We determine the biaxial strain in the (010) plane at which the volume per atom of Ni5Pd3Si8 (Pm) reaches 13.12 Å³ within 0.01 Å³, using MACE-MPA-0 calculations in MACE. The accessible settings are limited to -3, -1.5, 0, +1.5 and +3 %.

At −1.5 %, the initial calculation yields 13.06 Å³. At this stage the result is too low. It is known that stretching a crystal usually gives it more volume. The search therefore moves to 0 %, which yields 13.12 Å³. This value is within the tolerance, and the search stops here after two runs.